The question here is at which biaxial strain in the (010) plane the strain normal to the plane of W2Mo2Te3S5 (Cm) reaches −0.323 %, within 0.040 %. We answer it with PBE+D3(BJ) calculations in VASP. You can choose from -1.5, -0.75, +0.75 and +1.5 %. Other settings cannot be run.

We start at −0.75 % and get 0.190 %. The result so far is too high. Since a crystal that is stretched in a plane usually gets thinner across it, the next run moves to +1.5 %, which gives −0.342 %. The result falls within the tolerance, which completes the search. An interpolation between the calculated points puts exactly −0.323 % at around +1.420 %.